## Crystals that contain selenium with a desired density

Using GPAW with PBEsol, we screen 11 crystals that contain selenium one by one for a density of 9.4 g/cm³ within 0.1 g/cm³. The mean atomic mass, already known, is listed for each candidate:

\begin{tabular}{lrr}
\hline
candidate & structure & mean atomic mass (u) \\
\hline
Cd2HgSe3 & I-4m2 & 110.4 \\
Hf2Pt2SeS7 & Cm & 87.5 \\
Mg2Zn2SeS3 & Amm2 & 44.3 \\
Ge2SnTeSe2 & Imm2 & 91.6 \\
Al2CuSe4 & spinel & 61.9 \\
PtPb3TeSe3 & P4/mmm & 147.6 \\
Cd2HgSeS2 & Imm2 & 94.8 \\
CdSnTeSe & Cm & 109.4 \\
LiSbSe2 & P3m1 & 71.7 \\
Ge2BiSbSe5 & Cm & 96.8 \\
Cd2SnTeSe2 & Immm & 104.8 \\
\hline
\end{tabular}

Earlier results show that crystals that contain selenium with a higher mean atomic mass mostly have a higher density. The selection follows this trend.

1. First, Cd2HgSe3 is calculated: 6.5 g/cm³.
2. This is too low, so a crystal with a higher mean atomic mass follows: PtPb3TeSe3 (147.6 u), giving 9.4 g/cm³.

This crystal meets the target of 9.4 g/cm³, ending the search after two runs.